We want to find the biaxial strain in the (001) plane that brings the mean nearest-neighbour distance of ZnCu2SiTe4 (I-42m) to 2.5869 Å, with a tolerance of 0.0008 Å, using SevenNet-l3i5 calculations in SevenNet 0.13.0. Runs are available only at 0, +0.8, +1.6 and +2.4 %, and no intermediate settings may be used.

We begin at +0.8 % and obtain 2.5924 Å. At this stage the value is too high. It is known that stretching a crystal usually moves its atoms apart, and so the setting 0 % should bring the value closer to the target. The run gives 2.5868 Å. This falls within the tolerance, and with it the search ends after two runs in all.